Calculations with HSE06@PBE in GPAW 26.7.0 were used to find the strain along [100] under uniaxial stress at which AlGa2SbAs2 (Pmn2_1) has a band gap of 1.330 eV, within 0.004 eV. Before these calculations, the structures were relaxed with PBEsol, which is a different method. Runs can be performed at -2.25, -1.5, -0.75 and 0 %, and at no other setting.

The first run, at -0.75 %, gave 1.308 eV. The result fell short of the target. A second run at -1.5 % was needed to see which way to move, and it gave 1.282 eV. From the last two runs, a linear estimate puts the target at about -0.12 %. The run at the nearest setting, 0 %, yielded 1.328 eV. This meets the tolerance. In total, the search required three runs.

The table below lists all runs described above in the order in which they were performed.

```
strain (%),band gap (eV)
-0.75,1.308
-1.5,1.282
0,1.328
```